We search for the biaxial strain in the (001) plane at which the density of MnFe3Ni4 (P2/m) equals 8.28 g/cm³ within 0.02 g/cm³, using CHGNet 0.3.0 in the chgnet package. Runs can only be done at -1.5, -0.75, 0, +0.75 and +1.5 %. Nothing in between is available.

The search begins at 0 %, with a result of 8.43 g/cm³. So far the result is too high. It is known that stretching a crystal usually lowers its density. This points to +0.75 % as the next setting, and it gives 8.35 g/cm³.

A straight line through the two latest runs crosses the target at about +1.41 %. The run at +1.5 %, nearest to this, gives 8.27 g/cm³. This lies within the tolerance, and the search ends.

Each run described in this section is given in the table, ordered by when it was made.

| strain (%) | density (g/cm³) |
|---|---|
| 0 | 8.43 |
| 0.75 | 8.35 |
| 1.5 | 8.27 |